The task is to find the pressure at which the density of CuRuWMo (Pmm2) reaches 12.97 g/cm³, within 0.02 g/cm³. r2SCAN calculations in VASP 6.6.1 provide the answer. The setup permits calculations at 0, 2.5, 5, 7.5 and 10 GPa and at no other settings.

A first calculation at 10 GPa returns 13.42 g/cm³. The current result is too high, and pressure raises the density. The search therefore tries 7.5 GPa next and obtains 13.31 g/cm³.

A straight line through the last two runs reaches the target at about -0.2 GPa. The nearest available setting is 0 GPa, which gives 12.97 g/cm³. That meets the target of 12.97 g/cm³ within the tolerance, and the search stops.